The task is to find, among 13 crystals that contain oxygen, one with a shear modulus of 20 GPa (within 3 GPa). Candidates are calculated one by one using SevenNet-0 in SevenNet. For reference, the table below gives the formation energy of the candidates, taken from earlier calculations.

```
candidate   structure  formation energy (eV/atom)
GaSbO4         P3_121                      -1.435
Li2NbBiO6         R-3                      -1.835
TaInO2          P-6m2                      -1.782
ScAlO3            R3c                      -3.278
LaLuAl2O6       P-3m1                      -3.214
HfGeO4           Cmmm                      -2.564
BaNaHfNbO6      F-43m                      -2.925
YTlAgAuO4       P-6m2                      -1.387
AlGaCu2O4        P2/m                      -1.729
ScAuO2           R-3m                      -2.267
KBa4Bi3O       I4/mcm                      -1.281
NaSc2AuO4        C2/m                      -2.551
LaLuCu2O4        C2/m                      -2.402
```

The choice is guided by earlier results for crystals that contain oxygen. There, crystals with a higher formation energy mostly had a lower shear modulus.

1. The first candidate is AlGaCu2O4. Its shear modulus comes out at 57 GPa.
2. Since the result is too high, we turn to KBa4Bi3O, which has a higher formation energy (-1.281 eV/atom). It gives 12 GPa.
3. By a linear estimate, the target needs a formation energy of about -1.361 eV/atom. Among the remaining crystals, YTlAgAuO4 is closest at -1.387 eV/atom. Its result is 20 GPa.

That matches 20 GPa within the tolerance, so this is our crystal.